The question is which of 10 point defects in crystals that contain bismuth has a change in volume per atom of -1.979 %, within 0.100 %. The change in volume per atom is calculated for one candidate at a time with PBE+D3(BJ) in VASP 6.6.1. Earlier calculations give the distance to the site's neighbours of each candidate. The table lists these values.

```json
[
  {"candidate": "BiSbTe3", "crystal structure": "R-3m", "defect": "5.56% P", "mean distance to neighbours (Å)": 2.6606},
  {"candidate": "BiSb3Te4Se2", "crystal structure": "Cm", "defect": "Sn-doped, cell of 30 atoms", "mean distance to neighbours (Å)": 3.0723},
  {"candidate": "BiSbTe2", "crystal structure": "P3m1", "defect": "As-doped, cell of 36 atoms", "mean distance to neighbours (Å)": 2.8161},
  {"candidate": "BiI", "crystal structure": "C2/m", "defect": "Sn-doped, cell of 24 atoms", "mean distance to neighbours (Å)": 3.1313},
  {"candidate": "In2BiSbTe6", "crystal structure": "Cm", "defect": "Pb-doped, cell of 30 atoms", "mean distance to neighbours (Å)": 3.1493},
  {"candidate": "Bi3TeSe2", "crystal structure": "P-3m1", "defect": "25% P", "mean distance to neighbours (Å)": 2.7606},
  {"candidate": "BiSbTeSe2", "crystal structure": "P2/m", "defect": "12.5% P", "mean distance to neighbours (Å)": 2.7027},
  {"candidate": "BiSbSe2I2", "crystal structure": "Pmn2_1", "defect": "As-doped, cell of 24 atoms", "mean distance to neighbours (Å)": 2.7716},
  {"candidate": "In2BiSb", "crystal structure": "P4mm", "defect": "Te-doped, cell of 32 atoms", "mean distance to neighbours (Å)": 3.0318},
  {"candidate": "BiSbS2I2", "crystal structure": "Pmc2_1", "defect": "Ge-doped, cell of 24 atoms", "mean distance to neighbours (Å)": 2.4158}
]
```

Among point defects in crystals that contain bismuth, a larger distance to the site's neighbours mostly goes with a larger change in volume per atom. This rule comes from earlier results. It is used to pick the next candidate.

The calculation for As-doped BiSbTe2 comes first. Its change in volume per atom is -0.817 %.

The target is lower. Hence BiSbTe3 with 5.56% P is tried, whose distance to the site's neighbours is smaller at 2.6606 Å. Its value is -2.041 %.

This crystal is the one that was looked for.